The question addressed is which of 14 crystals of space group Pmm2 that contain tin has a transverse speed of sound of 2.7 km/s, within 0.1 km/s. The transverse speed of sound is calculated one candidate at a time with PET-MAD-S 1.6 in UPET 0.3.1.

Each candidate is listed below with its mean atomic mass, which was known beforehand.

```
candidate   mean atomic mass (u)
Si5Ge8Sn3                   67.3
SiGeSn2                     84.5
Ag6SnBi                    121.9
ZnAg6Sn                    103.9
GeSnPb2                    151.4
Si4Ge6SnPb                  72.8
GeSn2Pb                    129.3
Cu6SnPb                     88.4
Ag3Au3Sn2                  144.0
Ag3Pd3Sn2                  110.0
GaCu6Sn                     71.2
Si3SnC4                     31.4
Ba4AlSn3                   116.6
Si5Ge2Sn5                   73.3
```

Earlier results for crystals of space group Pmm2 that contain tin show that those with a higher mean atomic mass mostly have a lower transverse speed of sound. This trend is used to guide the choice of candidates.

A first calculation was made for GeSn2Pb, giving 1.7 km/s. The value is too low. The search moves to a lower mean atomic mass. For ZnAg6Sn, with 103.9 u, the result is 1.5 km/s. With ZnAg6Sn, the result moved in the wrong direction, contrary to the rule of thumb. The mean atomic mass alone is evidently not decisive, and the search was carried on. Since the result was too low, Si5Ge8Sn3 was chosen next for its lower mean atomic mass of 67.3 u. A value of 2.9 km/s was obtained. According to a straight line through the last two results, a mean atomic mass of about 72.5 u is needed. The nearest remaining candidate, Si4Ge6SnPb (72.8 u), gave 2.7 km/s. Since this crystal meets the target, it is taken as the result of the search, which required four runs.